On the thickness of a film with (001) faces required for a prescribed density of states near the Fermi level of VPt2 (Immm)

At which thickness of a film with (001) faces does the density of states near the Fermi level of VPt2 (Immm) come to 1.281 states/eV per atom, within 0.040 states/eV per atom? This is determined from PBE calculations carried out in VASP. The set of settings at which runs are possible is limited to 4.2, 8.4, 12.6 and 16.8 Å.

Starting at 4.2 Å, the calculation returns 1.883 states/eV per atom. The search began at an extreme of the available settings. The value obtained there was too high, which leaves only settings on one side. Of these, 12.6 Å is taken next and gives 1.175 states/eV per atom. The target is enclosed by the runs at 4.2 Å and 12.6 Å. A run at 8.4 Å, which lies between them, gives 1.299 states/eV per atom. The result is within the tolerance, so the search is complete after three runs.